A crystal with a wanted minimum direct gap among crystals that contain lead

Problem: which of 10 crystals that contain lead has a minimum direct gap of 0.597 eV, within 0.090 eV? The minimum direct gap is calculated for one candidate at a time with PBEsol in SIESTA 5.4.2. Structural relaxation was not part of these runs: it had been done before with r2SCAN. The table gives the known mean atomic mass of the candidates.

| candidate | structure | mean atomic mass (u) |
|---|---|---|
| LaTaPb2O6 | Fm-3m | 83.0 |
| HfAl2PbO6 | P4/mmm | 53.6 |
| TiAl2PbO6 | P4/mmm | 40.5 |
| HgPb2B2O6 | R-3m | 66.6 |
| ZnPbO2 | P2_1/m | 76.1 |
| Ba3Nb2PbO9 | P6_3/mmc | 63.3 |
| ZrAl2PbO6 | P4/mmm | 44.8 |
| Hg2Pb4SeS5 | P3m1 | 122.4 |
| CaSn2PbO6 | Pmm2 | 58.1 |
| Ba2HfPbO6 | P4/mmm | 75.6 |

For crystals that contain lead, a higher mean atomic mass mostly goes with a smaller minimum direct gap, as earlier results show. We use this to choose.

A first calculation on ZnPbO2 returns 1.794 eV.

To bring the result down, the search picks a crystal with a higher mean atomic mass: Hg2Pb4SeS5 (122.4 u). It gives 0.564 eV.

That result matches the target of 0.597 eV, and the search stops after two runs.